### The maximum zone-centre phonon frequency without LO shift of crystals that contain yttrium: looking for a match

Among 17 crystals that contain yttrium, we are looking for one whose maximum zone-centre phonon frequency without LO shift is 559.71 cm⁻¹, to within 20.00 cm⁻¹. Each candidate is calculated in turn with PET-OMat-S in UPET 0.3.1. From earlier calculations, we already know the bulk modulus of each candidate. The table below lists these values.

\begin{tabular}{lrr}
\hline
candidate & structure & bulk modulus (GPa) \\
\hline
YMgGaSnN4 & Pm & 118.0 \\
YInAg & I4mm & 59.8 \\
GdYSb2 & R-3m & 55.2 \\
YSc2In2N5 & C2/m & 165.2 \\
CsY2AsC & P4mm & 25.8 \\
YZnSi & P-62m & 81.1 \\
YMg & CsCl type & 39.8 \\
YSc2Ga2N5 & R3m & 181.1 \\
Y4InN5 & R-3m & 153.8 \\
YAlIn2N4 & Cm & 125.6 \\
Y2CoAg & P4/mmm & 71.1 \\
Y3VO6 & P-62m & 106.8 \\
Y2Se2S & P-6m2 & 56.0 \\
CaYFe2O5 & P4/mmm & 121.9 \\
YAu & CsCl type & 81.6 \\
Y2Sc6CN & Fm-3m & 71.2 \\
Y2Sc3N5 & C2/m & 169.8 \\
\hline
\end{tabular}

For crystals that contain yttrium, earlier results point to a simple trend: the bulk modulus and the maximum zone-centre phonon frequency without LO shift tend to rise together, so a higher bulk modulus mostly means a higher maximum zone-centre phonon frequency without LO shift. That trend guides our choice. First up is YSc2Ga2N5. Its maximum zone-centre phonon frequency without LO shift is 655.28 cm⁻¹. We are too high, which points to a crystal with a lower bulk modulus. With 153.8 GPa, Y4InN5 fits, and it gives 550.73 cm⁻¹. That makes this crystal the one we wanted, and the search is done.